Out of 12 films that contain germanium, which one has an ionisation energy of 7.978 eV (within 0.100 eV)? To find out, we calculated the ionisation energy for the candidates one after the other, using PBEsol in GPAW 26.7.0. For the crystal structures we relied on a previous relaxation done with PBE. Here are the band gaps of all the candidates, as found in earlier calculations.

```json
[
  {"candidate": "SiGe2Sn3C6(010)", "crystal structure": "Cm", "film": "15.3 Å", "band gap (eV)": 0.4},
  {"candidate": "ZnGeN2(100)", "crystal structure": "Pna2_1", "film": "8.3 Å", "band gap (eV)": 1.1},
  {"candidate": "Si2Ge3O10(001)", "crystal structure": "–", "film": "7 Å, Si at the surface", "band gap (eV)": 0.4},
  {"candidate": "Si4GeC(010)", "crystal structure": "Cm", "film": "3.6 Å", "band gap (eV)": 0.8},
  {"candidate": "GeO2(110)", "crystal structure": "rutile", "film": "6.3 Å", "band gap (eV)": 1.6},
  {"candidate": "Ge2N2O(010)", "crystal structure": "Cmc2_1", "film": "8.8 Å", "band gap (eV)": 1.6},
  {"candidate": "Ge2Sb2Te5(010)", "crystal structure": "Cm", "film": "6.1 Å", "band gap (eV)": 0.7},
  {"candidate": "GeSnO4(010)", "crystal structure": "P2_12_12", "film": "10.2 Å", "band gap (eV)": 1.3},
  {"candidate": "ZrGeSO3(001)", "crystal structure": "–", "film": "11 Å, S at the surface", "band gap (eV)": 1.0},
  {"candidate": "Ge3SeO5(001)", "crystal structure": "–", "film": "11 Å, Se at the surface", "band gap (eV)": 1.3},
  {"candidate": "MgGeO3(0001)", "crystal structure": "R-3", "film": "13.9 Å", "band gap (eV)": 3.6},
  {"candidate": "SiGeO4(010)", "crystal structure": "P2_1/c", "film": "8.7 Å", "band gap (eV)": 2.6}
]
```

Our choice was guided by earlier results for films that contain germanium, where those with a larger band gap mostly also have a higher ionisation energy.

1. First we calculated SiGeO4(010): 8.218 eV.
2. Since this is too high, the next candidate should have a smaller band gap. We chose GeO2(110) (1.6 eV) and got 7.981 eV.

That does it. GeO2(110) comes out at 7.981 eV, and we reached the target of 7.978 eV in two runs.